**KNO3 (Pnma): adjusting biaxial strain in the (001) plane to reach a required volume per atom**

We seek the biaxial strain in the (001) plane for which the calculated volume per atom of KNO3 (Pnma) equals 13.924 Å³ within 0.020 Å³. All runs use LDA in VASP. Only the settings 0, +1, +2 and +3 % can be computed.

A first calculation at +2 % gives 14.205 Å³.

The value so far is too high. Since stretching a crystal usually gives it more volume, the next setting is 0 %, which gives 13.931 Å³. This agrees with the target of 13.924 Å³ to within the tolerance, which ends the search after two runs.